Here is how I found the biaxial strain in the (0001) plane at which MnCr3Si4 (R3) has a density of states near the Fermi level of 0.916 states/eV per atom, to within 0.008 states/eV per atom. All runs were done with PBE in VASP. For the structures, I took the ones previously relaxed with LDA. The settings open to us are -1.6, -0.8, 0, +0.8 and +1.6 %, and no other values can be run.

The first setting was 0 %, with a result of 0.880 states/eV per atom. It was too low, and without a second point I had no idea which way to go, so I ran −0.8 % as well, giving 0.916 states/eV per atom. Since this lies within the tolerance, the search was complete after two runs.